Which of 13 crystals that contain gallium has a band gap of 4.584 eV, within 0.200 eV? Candidates are calculated one at a time, using HSE06 in the unnamed plane-wave code.

Earlier calculations give the mean nearest-neighbour distance of each candidate:

```
candidate     structure  mean nearest-neighbour distance (Å)
Ga2CuAgTeSe3         P1                                2.484
Ba6AlGaO10        I-42m                                2.198
LiGaS2            I-42d                                2.322
V2GaC               R3m                                2.166
Ga6SbAs4P          P3m1                                2.458
Ga3SbAs2          I-4m2                                2.509
GdGaO3             C2/m                                2.015
GaAg2BSe3S           P1                                2.192
MgGa3Pt            I4mm                                2.595
BaMgGa3           I-4m2                                2.850
GaAs          rock salt                                2.664
Ga3CuP2Se2        P-4m2                                2.388
ScGaO3         P6_3/mmc                                1.967
```

The choice is guided by earlier results for crystals that contain gallium. There, a larger mean nearest-neighbour distance usually means a smaller band gap. The search starts with LiGaS2. The result is 4.196 eV. The result falls short of the target. So the search moves to a smaller mean nearest-neighbour distance, picking Ba6AlGaO10 (2.198 Å). The result is 0.000 eV. The result for Ba6AlGaO10 moved away from the target. This goes against the rule of thumb. The mean nearest-neighbour distance alone does not decide the outcome. We fall short of the target, so the next candidate is ScGaO3, with a smaller mean nearest-neighbour distance of 1.967 Å. Its result is 4.701 eV. This crystal meets the target of 4.584 eV. The search stops.